Using Quantum ESPRESSO with PBE, we determine the biaxial strain in the (010) plane at which the volume per atom of LiNbO3 (C2/m) comes to 12.18 Å³, allowing a tolerance of 0.02 Å³. Runs are limited to -2.25, -1.5, -0.75 and 0 %, and no intermediate settings are available.

We begin at 0 %, which gives 12.62 Å³. Physically, stretching a crystal usually gives it more volume. As the value so far is too high, the next run was made with -1.5 %, which yields 12.32 Å³. From the last two runs, a linear estimate puts the target at roughly -2.20 %. The run at -2.25 %, the nearest available setting, gives 12.17 Å³. With 12.17 Å³ at -2.25 %, the target is reached, and the search stops after three runs.

The following table collects all of these runs in the sequence in which they were performed.

| strain (%) | volume per atom (Å³) |
|---|---|
| 0 | 12.62 |
| -1.5 | 12.32 |
| -2.25 | 12.17 |